**Tuning the density of GaP (zinc blende) by share of Ga replaced by Al**

Which share of Ga replaced by Al gives GaP (zinc blende) a density of 2.634 g/cm³, within 0.080 g/cm³? This is determined with revPBE in GPAW. Runs are possible only at the following settings: 0, 25, 50, 75 and 100 %.

The first run, at 0 %, gives 3.856 g/cm³. The result of the first run, made at an end of the range, is too high. Only settings on one side are left, and 25 % comes next, giving 3.465 g/cm³. A linear estimate through the last two results gives about 78 %. Nearest available is 75 %: 2.670 g/cm³. That is close enough to the target, so the search stops here.